Pressure as a route to a target lattice parameter c in HgMo4Pb (C2/m)

At which pressure does the lattice parameter c of HgMo4Pb (C2/m) reach 6.5504 Å, within 0.0040 Å? Calculations with vdW-DF-C09 in SIESTA answer this. The available settings are 0, 3, 6 and 12 GPa, and no others can be run.

The search starts at 0 GPa. The result is 6.5924 Å. The current result is too high, and pressure usually shortens the lattice parameters. The search therefore continues with 3 GPa, which gives 6.5715 Å. A linear estimate from the last two runs points to about 6.0 GPa. The closest setting on offer is 6 GPa. It gives 6.5527 Å. That meets the target within the tolerance, so the search finishes with three runs.